## Screening crystals of space group Pmm2 that contain selenium for a target lattice parameter a

This search covers 12 crystals of space group Pmm2 that contain selenium. The aim is a lattice parameter a of 4.128 Å, within 0.020 Å, calculated with r2SCAN in GPAW, one crystal after another. For guidance we list the known mean atomic mass of each candidate:

```
candidate	mean atomic mass (u)
SnPb3Se2S2	120
MgCd2HgSe4	96
GaCuSeS	61
HgPbSeS	130
MgZnTeSe	74
In3AgSbAsSe2	101
CdHgSeS	106
InCuSeS	72
MgZn2HgSe4	84
ZrHfSeO3	66
CdPbSeS	108
Cd2Ge2Te2SeS	92
```

Among crystals of space group Pmm2 that contain selenium, a higher mean atomic mass mostly goes with a larger lattice parameter a, according to earlier results. The search uses this to pick candidates.

1. We begin the search at SnPb3Se2S2, which yields 4.265 Å.
2. That is too high, so we move to a crystal with a lower mean atomic mass: CdPbSeS, at 108 u. It gives 4.333 Å.
3. This does not fit the rule of thumb: CdPbSeS lands further from the target. Other things besides the mean atomic mass matter, so we keep searching. We need a lower value and turn to MgCd2HgSe4, with a lower mean atomic mass of 96 u. It returns 4.321 Å.
4. We need a lower value and turn to MgZn2HgSe4, with a lower mean atomic mass of 84 u. It returns 4.125 Å.

That matches 4.128 Å, and the search ends with this crystal after four runs.